Screening sheets that contain molybdenum by electron affinity

Among 10 sheets that contain molybdenum, which one has an electron affinity of 4.333 eV, to within 0.020 eV? Each candidate is calculated in turn with r2SCAN+D3(BJ), using VASP 6.6.1.

The table below lists the mean nearest-neighbour distance of every candidate, taken from earlier calculations.

| candidate | form | mean nearest-neighbour distance (Å) |
|---|---|---|
| WMoTe4 | single layer | 2.722 |
| Mo2Se3S | 2 layers | 2.463 |
| ZrMo2O8 | single layer | 1.782 |
| MoS2 | 4 layers | 2.401 |
| Mo2TeS3 | 2 layers | 2.447 |
| WMoS4 | 2 layers | 2.401 |
| WMo2Se6 | single layer | 2.527 |
| MoTe4Br | single layer | 2.762 |
| Mo2TeSe2S | 2 layers | 2.492 |
| WMoSe2S2 | 3 layers | 2.443 |

Among sheets that contain molybdenum, a larger mean nearest-neighbour distance has mostly gone with a smaller electron affinity in earlier results. This helps us decide which candidate to try. For WMo2Se6, the first candidate, the calculated electron affinity is 3.883 eV. This is too low, so the next candidate should have a smaller mean nearest-neighbour distance: MoS2, with 2.401 Å. It gives 4.336 eV. As this falls within the tolerance, the search ends with this crystal, after two runs in total.